We want to find the thickness of a film with (110) faces at which MgZnO2 (P4/mmm) has a minimum direct gap of 2.96 eV, with a tolerance of 0.01 eV. To do this, we run PBE calculations in FLEUR at several settings. The structures themselves come from an earlier relaxation with LDA, not from the method used for the properties. Only a fixed set of settings is available for the runs, namely 6.3, 8.4, 10.5 and 12.6 Å.

A first run at 6.3 Å returns 2.86 eV. With the starting setting at one extreme and its result too low, the remaining options all lay in one direction. Following that direction, 8.4 Å was run next and gave 2.91 eV. That was a step the right way, yet too small. The next run is further on, at 12.6 Å, and it yields 2.96 eV. This meets the target within the tolerance, and the search stops here. All together, three runs were made.